**Tuning the mean nearest-neighbour distance of MgZn4O5 (R3m) by biaxial strain in the (0001) plane**

The aim was to find the biaxial strain in the (0001) plane at which MgZn4O5 (R3m) attained a mean nearest-neighbour distance of 1.9647 Å within 0.0005 Å. Calculations were performed with PBEsol in the unnamed plane-wave code. Only the settings -0.5, 0, +0.5 and +1 % were available for the calculations.

The first run, at 0 %, gave 1.9685 Å. The value obtained so far was too high. Since stretching a crystal usually moves its atoms apart, the search moved to -0.5 %, which gave 1.9650 Å. With this value within the tolerance, the search ended.